At what pressure does H7C11N (P2_1/c) have a minimum direct gap of 2.776 eV, within 0.010 eV? This is determined by calculation, using HSE06+D3 in VASP. The settings that can be calculated are 0, 1, 2 and 4 GPa. Values in between cannot be run.

We began at 0 GPa, which gives 2.920 eV. Because the first setting was at the edge of the range and its value was too high, the remaining settings all lie in one direction. 2 GPa follows and returns 2.777 eV. The value falls within tolerance, which concludes the search after two runs.